Locating the biaxial strain in the (0001) plane that yields a desired density for LiYPCl (R3m)

This section locates the biaxial strain in the (0001) plane at which the calculated density of LiYPCl (R3m) equals 2.991 g/cm³, within 0.004 g/cm³. All runs use r2SCAN+rVV10 in VASP 6.6.1. The accessible settings are restricted to 0, +0.75, +1.5 and +2.25 %.

A first calculation at 0 % returns 3.053 g/cm³. The value obtained so far is too high. It is known that stretching a crystal usually lowers its density, so the search moves to +0.75 % and obtains 3.014 g/cm³.

Linear estimation from the two latest runs gives about +1.19 %. The nearest available setting is +1.5 %, which returns 2.989 g/cm³. The result is close enough to the target of 2.991 g/cm³, so no further runs are needed.

The runs, in the order carried out, are collected in the following table.

```
strain (%),density (g/cm³)
0,3.053
0.75,3.014
1.5,2.989
```